Protocol: the shear strain between [110] and [001] needed for a target mean nearest-neighbour distance of AlAs (zinc blende)

The question is at which shear strain between [110] and [001] the mean nearest-neighbour distance of AlAs (zinc blende) reaches 2.4487 Å, within 0.0010 Å. I answer it with PBEsol calculations in Quantum ESPRESSO. The set of settings I can compute is fixed to 0, +2.25, +4.5 and +6.75 %, and no other setting can be checked.

My first calculation is at 0 %, with a result of 2.4593 Å. Because the starting setting was already at the edge of the range and its result was too high, the search can only move in one direction. I take +2.25 % and obtain 2.4492 Å. The result lies within the tolerance. I end the search after two runs.